Among 10 crystals with the fluorite structure that contain silicon, we look for one with a formation energy of 0.2978 eV/atom, within 0.0300 eV/atom. We calculate candidates one by one with r2SCAN in VASP 6.6.1.

The table lists the mean nearest-neighbour distance of every candidate, taken from earlier calculations.

| candidate | mean nearest-neighbour distance (Å) |
|---|---|
| CoSi2 | 2.301 |
| TiSi2 | 2.566 |
| ZrSi2 | 2.723 |
| RuSi2 | 2.440 |
| CaSi2 | 2.868 |
| PtSi2 | 2.496 |
| NiSi2 | 2.330 |
| ThSi2 | 2.951 |
| PdSi2 | 2.499 |
| SiO2 | 1.962 |

Among crystals with the fluorite structure that contain silicon, a larger mean nearest-neighbour distance mostly goes with a higher formation energy, according to earlier results. This guides our next pick. Our first choice, SiO2, yields -1.7143 eV/atom. The result falls short, so we pick CaSi2, whose mean nearest-neighbour distance is larger at 2.868 Å. We obtain 0.5509 eV/atom. We fit a straight line to the last two results and read off a mean nearest-neighbour distance of about 2.767 Å. Next is ZrSi2, whose mean nearest-neighbour distance of 2.723 Å is closest. It gives 0.2496 eV/atom. After three runs, we stop the search. The rule and the results point to a mean nearest-neighbour distance between 2.723 Å and 2.868 Å, and no candidate we have not yet tried lies in that window. ZrSi2 comes closest, with 0.2496 eV/atom.